## On the share of Sc replaced by Al needed for a given lattice parameter c in Y2Sc3InN6 (C2/m)

The question here is the share of Sc replaced by Al at which Y2Sc3InN6 (C2/m) attains a lattice parameter c of 5.620 Å, within 0.010 Å, and it is answered by calculations with r2SCAN in VASP. Runs could be performed at 0, 33.3, 66.7 and 100 % and at no other settings.

The search begins at 0 %, which gives 5.742 Å.

With the first run placed at the extreme end of the range and its result too high, the search could only move in one direction. 33.3 % was therefore tried next, giving 5.679 Å.

The last two runs, joined by a straight line, point to about 64 %. The closest available setting, 66.7 %, gives 5.625 Å.

That result is within the tolerance, and no further runs were needed.